## Tuning the lattice parameter a of FeCo6Pt7 (P4/mmm) by pressure

The question for FeCo6Pt7 (P4/mmm) is which pressure puts its lattice parameter a at 2.647 Å, allowing 0.003 Å either way. We find out with PET-OMat-S calculations in UPET 0.3.1. Only the settings 0, 2.5, 5 and 10 GPa were available for the calculations.

The first run, at 10 GPa, gives 2.632 Å. The value so far is too low. Since pressure usually shortens the lattice parameters, the next setting should lie on the side that corrects this, so we try 5 GPa, which gives 2.645 Å. Since the result now agrees with the target within the tolerance, no further runs are needed.